Which of these 11 crystals of three elements has a maximum zone-centre phonon frequency without LO shift of 609.9 cm⁻¹, within 40.0 cm⁻¹? We calculate the maximum zone-centre phonon frequency without LO shift with SevenNet-0 in SevenNet 0.13.0, one candidate at a time. Earlier calculations provide the volume per atom for all candidates, listed here.

| candidate | structure | volume per atom (Å³) |
|---|---|---|
| LuAgO2 | R-3m | 15.8 |
| Al2CuIr | P3m1 | 14.4 |
| In2Ni3Pd | I4mm | 15.7 |
| LiAgH2 | Pmn2_1 | 10.2 |
| HfTaO4 | P4/mmm | 10.7 |
| Al2NiPt | I4/mmm | 13.4 |
| TaNb2P3 | P-3m1 | 16.3 |
| AuPtSn8 | C222 | 25.6 |
| Hf2Si3N5 | I4/mmm | 10.0 |
| Cu3Ag9Sn4 | Pm | 18.2 |
| Mg7HgTe8 | Pm | 34.8 |

Earlier results for crystals of three elements suggest a trend: a larger volume per atom usually comes with a lower maximum zone-centre phonon frequency without LO shift. The choice of candidates follows this trend.

The search starts at TaNb2P3, and the maximum zone-centre phonon frequency without LO shift we obtain is 321.8 cm⁻¹. Since we are below the target, we move to a smaller volume per atom. The candidate is LiAgH2 (10.2 Å³), and it gives 1229.5 cm⁻¹. Fitting a straight line through the last two points, we aim for a volume per atom of about 14.4 Å³. That leads us to Al2CuIr (14.4 Å³), which gives 417.2 cm⁻¹. A linear estimate from the last two results points to a volume per atom near 13.4 Å³. The closest remaining candidate is Al2NiPt (13.4 Å³), which gives 311.7 cm⁻¹. With Al2NiPt, the result moved away from the target although the volume per atom pointed the other way. We take this into account and go on. We fell short, so next comes HfTaO4, whose volume per atom of 10.7 Å³ is smaller. Its result is 573.0 cm⁻¹. This crystal is the one we were looking for, since its result lies within the tolerance of the target.